Which pressure yields the wanted shortest interatomic distance in ZnSnN2 (Pna2_1)

Which pressure gives ZnSnN2 (Pna2_1) a shortest interatomic distance of 2.046 Å? A deviation of up to 0.002 Å is accepted. The shortest interatomic distance is calculated with PBEsol in the unnamed code. Only -2, -1, 0, 0.3, 0.7, 1.5, 3, 5, 7.5 and 10 GPa are open to calculation.

A first calculation at 0 GPa gives 2.035 Å. So far the result is too low. We know that pressure usually brings the atoms closer together. That points to −2 GPa, which gives 2.047 Å. This meets the target, 2.046 Å, within the tolerance. The search took two runs.